### Search over biaxial strain in the (001) plane for a specified volume per atom of TiMo3N2 (Imm2)

This memo sets out a search for the biaxial strain in the (001) plane giving TiMo3N2 (Imm2) a volume per atom of 11.802 Å³ within 0.020 Å³, using LDA calculations in SIESTA. Only the settings -1, 0, +1 and +2 % are available for calculation.

The first run, at 0 %, gives 11.518 Å³. With the current result too low, the search moves to +1 %, because stretching a crystal usually gives it more volume. The new value is 11.665 Å³. Drawing a straight line through the two most recent results puts the target near +1.9 %. At +2 %, the closest available setting, the result is 11.811 Å³. That lies within tolerance, and no further runs are needed.